Finding the share of Al replaced by In that gives AlF3 (ReO3 type) a desired band gap

Calculations with PBEsol in VASP are used to determine the share of Al replaced by In at which AlF3 (ReO3 type) reaches a band gap of 7.620 eV, allowing a deviation of 0.200 eV. Calculations are available only at 0, 33.3, 66.7 and 100 %, so the answer can be given only in terms of these settings.

At 100 %, the initial run produces 3.755 eV. With the first run at one end of the range producing a value that was too low, only settings lying on one side were left to examine. Of these, 33.3 % came next, and the result was 5.387 eV. The direction was right but the step was too small, so the search moves on to 0 %, where the result is 7.554 eV. This lies within the tolerance of the target, and the search therefore ends here.